### Tuning the transverse strain of MoSeS (R3m) by strain along [11-20] under uniaxial stress

To find the strain along [11-20] under uniaxial stress at which the transverse strain of MoSeS (R3m) comes to -0.440 % within 0.040 %, we ran PBE+D3(BJ) calculations in VASP. Only the settings -2, -1, +1 and +2 % were available for the runs.

Starting at +1 %, we obtained -0.226 %. Because a crystal that is stretched in one direction usually shrinks across it and the last result was too high, the next setting followed directly: +2 %. Its run gave -0.455 %. This was within the tolerance, so the search ended after two runs.